For Zn2Cd2Te3Se (R3m), the minimum direct gap should come to 0.310 eV, within 0.006 eV, and the task is to find the biaxial strain in the (0001) plane that does this. Calculations are made with PBE in Quantum ESPRESSO 7.5. The calculations can be set up at -3.6, -2.4, -1.2 and 0 %, and at no other settings.

The first run, at 0 %, gives 0.441 eV. The starting point was the extreme setting, and the value it produced was too high. Because no setting lies further out, the remaining candidates are all on one side. Running −1.2 % gives 0.416 eV. The value changed the right way but not enough, so I go on to −2.4 %, which gives 0.371 eV. From the last two runs, a linear estimate gives −4.0 %. The closest setting available is −3.6 %, and it gives 0.313 eV. The result is within the tolerance, so no further runs are needed. The search took four runs in total.